## Selecting from crystals that contain germanium by formation energy

The question here is which of 10 crystals that contain germanium has a formation energy of −0.4306 eV/atom, within 0.1000 eV/atom. The formation energy is calculated one candidate at a time with LDA in GPAW. Earlier calculations provide the volume per atom for every candidate, as summarised below.

<table>
<tr><th>candidate</th><th>structure</th><th>volume per atom (Å³)</th></tr>
<tr><td>Si5Ge2Sn5</td><td>P3m1</td><td>25.4</td></tr>
<tr><td>BaSrCu2Ge6</td><td>Amm2</td><td>19.5</td></tr>
<tr><td>Zr3Co3Si2Ge</td><td>P-6</td><td>14.2</td></tr>
<tr><td>ZrCo6Si4Ge2</td><td>P3m1</td><td>11.8</td></tr>
<tr><td>Hf2Ge</td><td>I4/mcm</td><td>18.3</td></tr>
<tr><td>Mo6SiGe</td><td>F4_132</td><td>14.2</td></tr>
<tr><td>ZrSiGe2</td><td>Pmm2</td><td>19.0</td></tr>
<tr><td>Zr2SiGeO8</td><td>I-4</td><td>9.8</td></tr>
<tr><td>YTaGe2O8</td><td>I-4</td><td>10.3</td></tr>
<tr><td>ScAgGe</td><td>P-62m</td><td>17.3</td></tr>
</table>

Earlier results for crystals that contain germanium show that those with a larger volume per atom mostly have a higher formation energy. This guides the choice of the next candidate. Starting with ZrCo6Si4Ge2, we obtain a formation energy of −0.6332 eV/atom. This is too low, so a crystal with a larger volume per atom is next: Zr3Co3Si2Ge, whose volume per atom is 14.2 Å³. It gives −0.8599 eV/atom. This does not follow the rule of thumb: Zr3Co3Si2Ge takes the result away from the target. Other factors besides the volume per atom play a part, and the search goes on. To bring the value up, we go to a larger volume per atom. The candidate ScAgGe, at 17.3 Å³, gives −0.6679 eV/atom. A straight line through the last two results places the target at a volume per atom of about 21.1 Å³. The closest remaining candidate is BaSrCu2Ge6 (19.5 Å³), which gives −0.4085 eV/atom. The search is complete after four runs, with this crystal as the result.